Finding the isotropic strain that gives TiO2 (rutile) a chosen energy above the undeformed crystal

I tried to determine the isotropic strain at which TiO2 (rutile) reaches an energy above the undeformed crystal of 43 meV/atom, allowing a deviation of 3 meV/atom. All runs were done with PBEsol in the unnamed code. I could only run the calculations at -3, -2.4, -1.8, -1.2 and −0.6 %.

The first calculation was at −1.2 %, and the result was 10 meV/atom. Because the energy rises as the crystal is deformed further, and my value was too low, I tried −1.8 % next and obtained 23 meV/atom.

I had moved in the right direction but was still short of the target, so my next run was at −3 %, further along. The result was 68 meV/atom. Between −3 % and −1.8 % the result passes the target, so I ran −2.4 % next. This gave 42 meV/atom. Because this result is within the tolerance of the target, I did not need any further runs.